Determination of the biaxial strain in the (001) plane at which AlP (zinc blende) attains a target mean nearest-neighbour distance

The aim was to find the biaxial strain in the (001) plane for which the mean nearest-neighbour distance of AlP (zinc blende) equals 2.3571 Å to within 0.0010 Å. To this end, r2SCAN calculations were run with VASP. Calculations can be performed only at the following settings: -1.6, -0.8, 0, +0.8 and +1.6 %.

Initially, 0 % was used, and 2.3696 Å was obtained. A value that is too high has been obtained up to this point. Since stretching a crystal usually moves its atoms apart, the setting −0.8 % is selected next, and the result is 2.3632 Å. A straight line through the last two runs reaches the target at about −1.56 %. The nearest available setting, −1.6 %, was used next and gave 2.3567 Å. The target of 2.3571 Å is thus met within the tolerance, and the search is ended after three runs.